Here the pressure is varied until the lattice parameter a of HfSnSe4 (P-4m2) lies within 0.0020 Å of 4.5793 Å. Every run uses PET-OMat-S and the program UPET. We are restricted to the settings 0, 0.5, 1, 1.5 and 2 GPa, since runs are possible at these and at no others.

A first calculation at 0 GPa yields 4.6011 Å. Our value is too high at this stage. Since pressure usually shortens the lattice parameters, the next setting to try is 0.5 GPa, and it gives 4.5933 Å. The straight line through the last pair of points crosses the target at about 1.40 GPa, so the next run is at 1.5 GPa, the nearest setting. It yields 4.5780 Å. This meets the target of 4.5793 Å within the tolerance, and the search ends after three runs.